We need the biaxial strain in the (001) plane that brings the maximum zone-centre phonon frequency without LO shift of IrRuSiGe (P4mm) to 386 cm⁻¹, within 1 cm⁻¹. Runs are made with PBEsol in the unnamed code. We can run at -1, -0.5, 0, +0.5 and +1 % and at no other setting.

At +0.5 %, the first calculation gives 391 cm⁻¹. Too high. The direction is not yet known. A probe at +1 % gives 386 cm⁻¹. The result is close enough to 386 cm⁻¹. The search ends here, after two runs.